The aim is a lattice parameter a of 2.935 Å for Ti2AlC (P6_3/mmc), within 0.004 Å. The pressure required is searched for with LDA in CP2K. No settings other than 0, 5, 10 and 15 GPa were considered in the runs.

Starting at 0 GPa, a value of 3.012 Å is obtained. So far the value is too high. 5 GPa is tried next, since pressure usually shortens the lattice parameters. It gives 2.983 Å. A linear estimate from the last two runs places the target at about 13.3 GPa, so the nearest available setting, 15 GPa, is used. It gives 2.934 Å. This result lies within the tolerance, so no further runs are made.